The question is at which pressure the band gap of BN (R3m) reaches 4.61 eV, within 0.01 eV. We answer it with r2SCAN+rVV10 calculations in the unnamed code. The settings we can actually compute are 0, 0.7, 1.5, 3, 5, 7.5 and 10 GPa, and no others.

Starting from 0.7 GPa, we obtain 4.57 eV. That is too low. One run does not tell us which way to go, so we try 3 GPa next and get 4.47 eV. The linear estimate from the last two runs is about −0.22 GPa. The nearest setting we can use is 0 GPa: 4.63 eV. The two neighbouring settings 0 GPa and 0.7 GPa give results on either side of 4.61 eV, and both are outside the tolerance. 0 GPa is the nearer of the two, with 4.63 eV. If we connect the two results with a straight line, it meets 4.61 eV at about 0.23 GPa.

The following table puts the runs described above side by side, in the sequence they were made.

| pressure (GPa) | band gap (eV) |
|---|---|
| 0.7 | 4.57 |
| 3 | 4.47 |
| 0 | 4.63 |